### Adjusting the biaxial strain in the (100) plane until Si3Ge3N8 (Pm) has the wanted minimum direct gap

At what biaxial strain in the (100) plane does Si3Ge3N8 (Pm) reach a minimum direct gap of 3.24 eV, to within 0.01 eV? I run PBE calculations in VASP to answer that. Keep in mind that the setup allows -1.5, -0.75, 0, +0.75 and +1.5 % and nothing else.

Starting at -0.75 %, I get a value of 3.20 eV. The value lies below the target. To find the direction, I add a run at -1.5 %, which gives 3.24 eV. It falls within the tolerance, which ends the search after two runs.